### Longitudinal speed of sound screening across crystals with the cubic perovskite structure

The aim is to find, among 12 crystals with the cubic perovskite structure, one with a longitudinal speed of sound of 4.27 km/s (tolerance 0.20 km/s). Each candidate is calculated in turn with PET-MAD-S 1.6 in UPET 0.3.1. Each candidate already has a calculated mean nearest-neighbour distance from earlier work. These are the values:

```
candidate  mean nearest-neighbour distance (Å)
MoPbO3                                  2.1596
SrZrO3                                  2.2433
AgWO3                                   2.1067
KMgF3                                   2.1523
RbHgCl3                                 2.8638
BaZrO3                                  2.2752
SrTiO3                                  2.1147
CsPbI3                                  3.4364
CaMoO3                                  2.1262
PbTiO3                                  2.1300
InWO3                                   2.1505
CsCdF3                                  2.4216
```

For crystals with the cubic perovskite structure, previous results show a trend: larger mean nearest-neighbour distance, mostly lower longitudinal speed of sound. The choice of candidates follows it. The calculated longitudinal speed of sound of CaMoO3, the first candidate, is 7.31 km/s. Too high. Moving to a larger mean nearest-neighbour distance, I ran CsCdF3 (mean nearest-neighbour distance 2.4216 Å) and got 4.17 km/s. That is close enough to 4.27 km/s to be within the tolerance, so this crystal is the one sought.